Target: a maximum atomic spin moment of 1.85 μB for SrFeNO2 (P4/mmm), within 0.01 μB. Calculations with PBEsol in GPAW search over pressure. The search is limited to runs at 0, 2.5, 5 and 7.5 GPa.

The first run, at 0 GPa, gives 1.94 μB.
The first run used the extreme setting and gave a value that is too high, so only settings on one side remain. The next is 5 GPa, which gives 1.85 μB.
This is within tolerance of the target, 1.85 μB, and the search ends after two runs.